**Finding the share of Se replaced by S at which GeSe (Pnma) has a given band gap**

We want the band gap of GeSe (Pnma) to be 1.417 eV, within 0.030 eV. The question is which share of Se replaced by S gives this. Calculations with G0W0@PBE in VASP answer it. Structure relaxation was done earlier, with rev-vdW-DF2. Only the following settings can be computed: 0, 25, 50, 75 and 100 %.

First, a run at 50 %. This gives 1.201 eV. We are too low, but one run cannot show the way. The next run is at 0 %. It gives 0.882 eV. The last two runs define a straight line. On it, the target lies at roughly 84 %. The closest setting we can use is 75 %, which gives 1.271 eV. This is closer, but the target is not yet reached. We go further, to 100 %. There we get 1.403 eV. This value is close enough to the target of 1.417 eV. The search stops here.